The question here is which pressure sets the volume per atom of NiCu (R-3m) to 10.469 Å³, within 0.010 Å³, and we answer it with PBEsol calculations in VASP. The available settings are 0, 2, 4 and 6 GPa, and no others.

The first run, at 0 GPa, gives 10.772 Å³. So far the result is too high, and pressure lowers the volume per atom. The search therefore continues with 4 GPa and obtains 10.567 Å³.

Drawing a straight line through the last two results, we expect the target at about 5.9 GPa. The nearest setting, 6 GPa, yields 10.473 Å³. This is close enough to the target of 10.469 Å³, which ends the search after three runs.

The table below lists every run described above in the order in which it was made.

| pressure (GPa) | volume per atom (Å³) |
|---|---|
| 0 | 10.772 |
| 4 | 10.567 |
| 6 | 10.473 |